This section seeks the biaxial strain in the (001) plane for which CrC (rock salt) attains a density of states near the Fermi level of 1.015 states/eV per atom, allowing a deviation of 0.006 states/eV per atom. The density of states near the Fermi level is calculated with WC using FLEUR. The crystal structures used in these calculations had previously been relaxed with PBEsol. Runs were possible at -3, -2, -1 and 0 % only, and the discussion below is confined to these settings.

The search begins at 0 %, where the result is 1.095 states/eV per atom. The value obtained at the extreme setting used first is too high. This leaves only the settings on one side to be examined, beginning with -1 %, for which the calculation gives 1.066 states/eV per atom.

A linear estimate based on the last two runs places the target near -2.8 %. The closest setting that can be used is -3 %, and there the result is 0.980 states/eV per atom. Linear estimation from the two latest runs suggests a setting of about -2.2 %. The nearest available choice, -2 %, is calculated next and yields 1.014 states/eV per atom. The result agrees with the target of 1.015 states/eV per atom to within the tolerance, so no further runs are required.